Crystals that contain tin and the search for a wanted effective electron mass

We look among 9 crystals that contain tin for one whose effective electron mass equals 0.19 mₑ to within 0.02 mₑ. Each candidate in turn receives an LDA calculation in CP2K 2026.2. The crystal structures used here come from an earlier relaxation with rVV10.

For each candidate, the band gap is already known from previous calculations. The table collects these values.

| candidate | structure | band gap (eV) |
|---|---|---|
| Ge5Sn2PbTe2Se6 | Cm | 0.6 |
| MgSn3O4 | P4mm | 1.3 |
| ZnSn3O4 | P4mm | 1.3 |
| SnPb5O6 | Pm | 0.7 |
| GeSnBi4Te8 | P-1 | 0.4 |
| Sn2SeS | Amm2 | 0.3 |
| CdSn3O4 | P4mm | 0.6 |
| GeSn3O4 | P4mm | 0.7 |
| GeSn2Pb5Te2Se6 | Cm | 0.6 |

Among crystals that contain tin, a larger band gap mostly goes with a larger effective electron mass, as earlier results show. The search uses this relation to choose its candidates.

The first candidate is CdSn3O4, and its effective electron mass comes out as 1.03 mₑ.

Since the result exceeds the target, the next candidate has a smaller band gap. We take Sn2SeS (0.3 eV) and find 0.20 mₑ.

Here the result agrees with the target of 0.19 mₑ, which identifies this crystal as the one sought.